Finding the pressure that gives Sr3ZrHfTiO9 (Amm2) the wanted lattice parameter b

The question is at which pressure the lattice parameter b of Sr3ZrHfTiO9 (Amm2) reaches 5.61 Å, within 0.01 Å. I answer it with LDA calculations in VASP 6.6.1. The settings open to me are 0, 5, 10 and 20 GPa. Nothing in between can be run.

Starting point: 0 GPa, with a result of 5.67 Å. Status: the value is too high. From physics, pressure usually shortens the lattice parameters. I therefore ran 10 GPa next, which returned 5.57 Å. A linear estimate from the last two points puts the target near 6.0 GPa. I ran the closest setting, 5 GPa, and got 5.62 Å. That meets the target within tolerance. I ended the search after three runs.